**Screening crystals that contain strontium for a target mean nearest-neighbour distance**

Using GPAW with PBE, I went through 16 crystals that contain strontium one at a time to find one with a mean nearest-neighbour distance of 2.83 Å, within 0.06 Å. Here is the known mean atomic mass for every candidate:

```json
[
  {"candidate": "Sr4Sn3 (I-43d)", "mean atomic mass (u)": 101},
  {"candidate": "Sr2LaTaO6 (P4/mmm)", "mean atomic mass (u)": 59},
  {"candidate": "Sr2SbF (P4/mmm)", "mean atomic mass (u)": 79},
  {"candidate": "SrHf3O6 (R3m)", "mean atomic mass (u)": 72},
  {"candidate": "SrCaCd2 (Heusler)", "mean atomic mass (u)": 88},
  {"candidate": "SrTe2 (Pa-3)", "mean atomic mass (u)": 114},
  {"candidate": "SrMoO4 (I4_1/a)", "mean atomic mass (u)": 41},
  {"candidate": "SrLaNiO4 (Cmcm)", "mean atomic mass (u)": 50},
  {"candidate": "SrTi2PbO6 (P4mm)", "mean atomic mass (u)": 49},
  {"candidate": "SrZrO3 (Amm2)", "mean atomic mass (u)": 45},
  {"candidate": "SrNb2PbO6 (P4/mmm)", "mean atomic mass (u)": 58},
  {"candidate": "NaSr2LiH6 (Fm-3m)", "mean atomic mass (u)": 21},
  {"candidate": "Sr2LaIn (Heusler)", "mean atomic mass (u)": 107},
  {"candidate": "SrCuOF (P4/nmm)", "mean atomic mass (u)": 47},
  {"candidate": "SrCaTi2O6 (Pmm2)", "mean atomic mass (u)": 32},
  {"candidate": "RbSrLaWO6 (F-43m)", "mean atomic mass (u)": 59}
]
```

Past results on crystals that contain strontium point one way. A higher mean atomic mass usually comes with a larger mean nearest-neighbour distance, and that helps decide what to try.

Starting with SrNb2PbO6, the calculated mean nearest-neighbour distance is 2.19 Å.

Too low. Going to a higher mean atomic mass, I picked SrCaCd2 (88 u), which gives 3.43 Å.

A straight line through the last two results puts the target at a mean atomic mass of about 73 u. Among the remaining candidates, SrHf3O6 comes nearest, at 72 u. It gives 2.12 Å.

A linear estimate from the two most recent results suggests a mean atomic mass of approximately 81 u. The nearest remaining candidate is Sr2SbF, with 79 u, which yields 2.81 Å.

So this crystal is the one, and no further candidates need checking.